The 9 candidates are crystals that contain iron, and the aim is a net spin moment per atom of 0.31 μB within 0.07 μB. Calculations use PW91 in VASP, one candidate per run. The geometries used here come from an earlier relaxation with PBE. The candidates and their density of states near the Fermi level, taken from earlier calculations:

\begin{tabular}{lr}
\hline
candidate & DOS within 0.2 eV of the Fermi level (states/eV per atom) \\
\hline
MnFeNi3Pt3 (P4mm) & 0.79 \\
FeAu7 (Im-3m) & 0.81 \\
ZrFeP (P-62m) & 0.57 \\
FeCo (P2\_1/m) & 0.95 \\
FeB (Pnma) & 0.82 \\
Fe4Co3 (R-3m) & 1.24 \\
FeCo (C2/m) & 0.95 \\
FeNi (R-3m) & 0.93 \\
V3Ga2Fe3N2 (P-4m2) & 0.80 \\
\hline
\end{tabular}

Among crystals that contain iron, a higher density of states near the Fermi level has mostly gone with a larger net spin moment per atom in earlier results. The choice is guided by this.

First candidate: FeB. Result: 0.57 μB.

Since the last value exceeds the target, a candidate with a lower density of states near the Fermi level is chosen. MnFeNi3Pt3 (0.79 states/eV per atom) gives 1.17 μB.

The result for MnFeNi3Pt3 moved away from the target, against the rule of thumb. So the density of states near the Fermi level is not all that counts. The search continues. Since the last value exceeds the target, a candidate with a lower density of states near the Fermi level is chosen. ZrFeP (0.57 states/eV per atom) gives 0.36 μB.

With this, a crystal matching the target of 0.31 μB is identified. The search ends here.